# Ga2TeS2 (I4_1md): lattice parameter a controlled by share of Ga replaced by Al

The lattice parameter a of Ga2TeS2 (I4_1md) is to be brought to 7.1384 Å, within 0.0010 Å, by varying the share of Ga replaced by Al. Each run is an r2SCAN calculation in the unnamed code. Only the settings 0, 25, 50, 75 and 100 % are available for runs.

A first run at 25 % yields 7.1313 Å.

The result falls short of the target. A second run, at 0 %, shows the direction and gives 7.1391 Å.

The result is close enough to 7.1384 Å, and the search is complete after two runs.

By interpolation, the setting for exactly 7.1384 Å is about 2.2 %.